One of 9 crystals that contain rubidium is wanted whose shear modulus is 19.2 GPa within 0.5 GPa. The shear modulus comes from PET-MAD-S 1.6 runs in UPET 0.3.1, one crystal per run.

Previous calculations provide the formation energy for each candidate, shown in the table.

```
candidate           structure  formation energy (eV/atom)
CsRbSCl6             P4_2/mmc                     -1.2402
RbSr2AsI2               P-6m2                     -1.6891
RbHgCl3      cubic perovskite                     -1.3823
RbTlTe                   Pnma                     -0.8451
Rb3KBi8                 P-4m2                     -0.3645
Rb2CaZnF6              P4/mmm                     -3.2837
Rb12IBr10Cl              C2/m                     -2.0613
RbSrInP2                P-4m2                     -0.5816
Rb2SnPbI6              P4/mmm                     -1.1852
```

Among crystals that contain rubidium, a higher formation energy has mostly gone with a lower shear modulus in earlier results, and the search uses this.

Rb2CaZnF6 comes first and gives 31.6 GPa. Since that is too high, RbSr2AsI2, with a higher formation energy of -1.6891 eV/atom, is next. Result: 9.8 GPa. From the last two results, a linear estimate puts the target near a formation energy of -2.3767 eV/atom. The next candidate is therefore Rb12IBr10Cl, with -2.0613 eV/atom. It gives 11.4 GPa. Outcome after three runs: no hit. The expected range for the formation energy is -3.2837 eV/atom to -2.0613 eV/atom, and no candidate left untried lies in it. The value for Rb12IBr10Cl came closest, at 11.4 GPa.